## Selection by density from crystals of space group P3m1 that contain germanium

This entry searches 13 crystals of space group P3m1 that contain germanium for a density of 17.8 g/cm³ within 0.2 g/cm³, calculating one candidate at a time by MACE-MPA-0 in MACE.

The mean atomic mass of each candidate is already known and is listed below.

```
candidate   mean atomic mass (u)
Mo5Ge6Pb                      94
SiGeSn                        73
HfTiGeO6                      44
Si4GeC                        33
Ge2SnPb5C4                   112
Si4Ge2SnC                     49
VGeSnC                        64
Si5Ge5Sn2                     62
Ir7SiGe                      161
Ge3Pb2C                      107
Cd4SiGeO8                     48
Si4Ge3Sn5                     77
SiGe3Sn2                      81
```

The choice is guided by a trend seen earlier for crystals of space group P3m1 that contain germanium. Where the mean atomic mass is higher, the density is mostly higher as well. The first candidate is Ge2SnPb5C4, and its density comes out as 8.5 g/cm³. Too low. I therefore pick Ir7SiGe, whose mean atomic mass is higher at 161 u, and obtain 17.8 g/cm³. This is the crystal I was looking for.